**Tuning of the mean nearest-neighbour distance of CoO (R-3m) by biaxial strain in the (0001) plane**

Sought is the biaxial strain in the (0001) plane at which CoO (R-3m) has a mean nearest-neighbour distance of 2.097 Å, within 0.001 Å. Calculations with PBE in VASP are used. The settings available for runs are limited to -3, -2, -1 and 0 %.

The calculation at 0 % yields 2.107 Å. It is known that stretching a crystal usually moves its atoms apart. With the current value too high, -2 % was therefore chosen next, and 2.097 Å was obtained. This result lies within the tolerance of the target value, so no further runs were made.